This section looks for the biaxial strain in the (10-10) plane that brings the volume per atom of HgS (P3_221) to 23.434 Å³ within 0.030 Å³. Each run is a PBE+D3(BJ) calculation in VASP. You can pick from -2.25, -1.5, -0.75 and 0 %, and no other settings are possible for the runs.

The first setting is −2.25 %, which gives 23.221 Å³. We know that stretching a crystal usually gives it more volume. With the current value too low, that points towards −0.75 %, and the run there gives 23.612 Å³.

The linear estimate from the last two runs is about −1.43 %. At −1.5 %, the nearest available setting, we get 23.414 Å³. That falls within the tolerance, so the search is finished.